Finding the pressure at which Bi2SeO2 (I4/mmm) reaches a given minimum direct gap

At what pressure does the minimum direct gap of Bi2SeO2 (I4/mmm) reach 1.47 eV, to within 0.01 eV? We answer this with calculations using PBE in CP2K. We are restricted to the settings 0, 1.5, 3 and 4.5 GPa, and no other runs can be performed.

The first run, at 0 GPa, gives 1.25 eV. With the first setting taken from one end of the range, the value it gives is too low, and so the search can only continue in one direction. Moving on to 1.5 GPa, we obtain 1.33 eV.

A linear estimate from the last two points puts the target at roughly 4.1 GPa, so the next run is at 4.5 GPa, the nearest setting we can use. It yields 1.47 eV. The result lies within the tolerance, and the search for 1.47 eV is complete after three runs.